At which thickness of a film with (001) faces does the density of states near the Fermi level of NbSi2 (I4/mmm) come to 0.74 states/eV per atom, within 0.02 states/eV per atom? This is determined by calculations with PBEsol in PySCF. Prior to these calculations, all structures had been relaxed with LDA. Calculations are restricted to the settings 4.1, 8.2, 12.2 and 16.3 Å.

The first run, at 12.2 Å, gives 0.35 states/eV per atom. Too low. With one point the trend is unknown, so 4.1 Å is tried next, giving 0.75 states/eV per atom. The search ends here, since the result is close enough to the target. Total: two runs.